The task is to determine at which biaxial strain in the (001) plane the density of SiGe2SnO8 (C2/m) comes to 5.893 g/cm³ within 0.006 g/cm³. Each run is a MACE-MPA-0 calculation in MACE. Runs are available only at -1, -0.5, 0, +0.5 and +1 %, and no intermediate settings may be used.

Our first run is made at 0 %, and it gives 5.861 g/cm³.
So far the value is too low. Since stretching a crystal usually lowers its density, the next setting should lie on the side that corrects this, and we therefore try −0.5 %, which gives 5.890 g/cm³.
Since this is close enough to the target of 5.893 g/cm³, no further runs are needed.